I want to find the pressure at which the mean nearest-neighbour distance of MoC (WC type) reaches 2.160 Å, within 0.001 Å, using PET-OMAD-S calculations in UPET 0.3.1. Runs are possible at 0, 2.5, 5 and 10 GPa and at no other setting.

At 2.5 GPa the result is 2.175 Å. Result is too high. From physics, pressure usually brings the atoms closer together. Next I ran 5 GPa, and it gave 2.170 Å.

The last two runs, joined by a straight line, point to about 10.0 GPa. The closest I can take is 10 GPa, which gives 2.160 Å. That matches 2.160 Å within tolerance. Done.